# Searching crystals that contain magnesium for a crystal of given band gap

Among 9 crystals that contain magnesium, find one with a band gap of 1.05 eV (tolerance 0.06 eV). Calculations: PBEsol in Quantum ESPRESSO 7.5, one candidate per run. Here are the candidates with their mean nearest-neighbour distance, taken from earlier calculations:

| candidate | mean nearest-neighbour distance (Å) |
|---|---|
| MgTlGe (P6_3mc) | 2.8101 |
| Mg4ZnO5 (I4/mmm) | 2.1027 |
| Mg4GaRe (F-43m) | 2.8051 |
| MgZn3O4 (R-3m) | 2.1209 |
| MgCd4Te3Se2 (R3m) | 2.6896 |
| MgScB4 (Pmmm) | 2.0098 |
| Y2MgNiCu (Cmmm) | 2.7262 |
| MgZn6HgS8 (P3m1) | 2.3410 |
| MgZn4CdO6 (R3) | 1.9829 |

For crystals that contain magnesium, previous calculations show mean nearest-neighbour distance and band gap mostly moving in opposite directions: a larger mean nearest-neighbour distance, a smaller band gap. The choice follows from that.

1. I started with Mg4GaRe. Its band gap comes out as 0.00 eV.
2. Too low. A smaller mean nearest-neighbour distance should help, so the next candidate is MgCd4Te3Se2, with a mean nearest-neighbour distance of 2.6896 Å. It gives 0.22 eV.
3. Joining the last two results by a straight line, the target falls at a mean nearest-neighbour distance of about 2.2539 Å. Next is MgZn6HgS8, at 2.3410 Å: 1.07 eV.

It matches 1.05 eV, which ends the search after three runs.